The question is which pressure gives Sc2SeO2 (I4/mmm) a density of 4.93 g/cm³, with a tolerance of 0.03 g/cm³. rev-vdW-DF2 calculations in VASP 6.6.1 settle it. Runs are restricted to 0, 5, 10 and 15 GPa, and the search is confined to these settings.

A first run at 15 GPa yields 5.09 g/cm³.

It is known that pressure raises the density. Because the current value is too high, the next run used 5 GPa and obtained 4.74 g/cm³.

By a straight line through the last two runs, the target lies at about 10.4 GPa. Taking the nearest setting, 10 GPa, the result is 4.92 g/cm³.

This is within the tolerance. The search is complete after three runs.